## The volume per atom of CoNiCu (C2) as we varied the biaxial strain in the (010) plane

What we set out to find was the biaxial strain in the (010) plane that brought the volume per atom of CoNiCu (C2) to 10.10 Å³ within 0.02 Å³, using AM05 calculations in SIESTA. Only the settings -4.5, -3, -1.5 and 0 % are admissible for the calculations.

To begin with we ran at 0 %, and the result was 10.58 Å³. At this point the value was too high. We knew that stretching a crystal usually gives it more volume, so we moved to −1.5 %, which gave 10.40 Å³.

We drew a straight line through the last two points, which hit the target near −4.0 %. We ran at −4.5 %, the closest setting we had, and got 10.11 Å³. So we had hit the target within the tolerance and stopped.